I go through 15 crystals that contain oxygen one by one, calculating the bulk modulus with MACE-MPA-0 in MACE, until one is within 5 GPa of 137 GPa. For each candidate the formation energy is already known from earlier calculations, as follows.

| candidate | formation energy (eV/atom) |
|---|---|
| BaTaO3 (cubic perovskite) | -2.996 |
| Cu2GeO2 (C2/c) | -0.769 |
| Hf8B3NO4 (R-3m) | -1.820 |
| Ti4TeO7 (Pmm2) | -2.844 |
| CeGdCuO4 (Cmcm) | -2.845 |
| NaLi3Cu4O4 (Imm2) | -1.198 |
| ZrTiGe2O8 (Immm) | -2.510 |
| Rb2KAuO (P4/mmm) | -0.756 |
| Ba4CaO5 (I4/m) | -2.633 |
| Mg2AlIn3O8 (R-3m) | -2.252 |
| MgZn3Cd3O7 (Cm) | -1.536 |
| ScAsO4 (I4_1/amd) | -2.396 |
| La2TiGaO6 (P4/mmm) | -3.073 |
| ScNbO4 (Cmmm) | -3.137 |
| BaSrHfNbO6 (Pmmm) | -3.194 |

For crystals that contain oxygen, earlier results suggest that the bulk modulus is mostly lower where the formation energy is higher. I pick candidates on that basis.

I begin with Cu2GeO2 and get 57 GPa.

Too low, so next a crystal with a lower formation energy: Mg2AlIn3O8, at -2.252 eV/atom. It gives 140 GPa.

That is the one. I stop here.